The aim is to find the strain along [001] under uniaxial stress at which the density of WMoO6 (Cmm2) reaches 5.471 g/cm³ within 0.004 g/cm³. Each run uses r2SCAN in VASP. Only the settings -3, -1.5, 0, +1.5 and +3 % are available for calculation.

The first run, at 0 %, gives 5.540 g/cm³. The last result was too high. The relevant physical fact is that stretching a crystal usually lowers its density. Accordingly, +1.5 % was chosen next. This run gave 5.510 g/cm³. Drawing a straight line through the last two runs gives about +3.4 %. At +3 %, the nearest available setting, the result is 5.472 g/cm³. This is within the tolerance. The search is complete.

The following table gives every run described above, in the order of execution.

```
strain (%)  density (g/cm³)
0                     5.540
1.5                   5.510
3                     5.472
```